### Tuning the density of Zn3Cd2S5 (R3m) by biaxial strain in the (0001) plane

I want to know at what biaxial strain in the (0001) plane the density of Zn3Cd2S5 (R3m) comes to 4.379 g/cm³, within 0.010 g/cm³, and I determine this from PBEsol calculations run in VASP 6.6.1. The settings open to me are 0, +1.2, +2.4 and +3.6 %. Nothing in between can be run.

At 0 % the result is 4.517 g/cm³.

The value so far is too high. Since stretching a crystal usually lowers its density, I moved to +1.2 %, which gave 4.450 g/cm³.

A linear estimate from the last two points puts the target near +2.5 %. I ran the closest setting, +2.4 %, and got 4.384 g/cm³.

That meets the target within tolerance. I ended the search after three runs.

I list the runs here in the sequence in which I carried them out.

```
strain (%)  density (g/cm³)
0                     4.517
1.2                   4.450
2.4                   4.384
```